# Finding the biaxial strain in its plane that gives NbReS4 (single layer) the wanted electron affinity

This section looks for the biaxial strain in its plane that brings the electron affinity of NbReS4 (single layer) to 4.988 eV within 0.020 eV. Each run is an LDA calculation in Quantum ESPRESSO. The geometries come from an earlier relaxation with PBE. The available settings are 0, +0.8, +1.6 and +2.4 %. Nothing in between can be computed.

The first run, at 0 %, gives 4.754 eV. The first run, at the outermost setting, gave a value that is too low. With that, the search can only move in one direction. Next comes +0.8 %, with a result of 4.862 eV. The linear estimate from the last two runs is about +1.73 %. At +1.6 %, the nearest available setting, we get 4.977 eV. That falls within the tolerance, so the search is finished.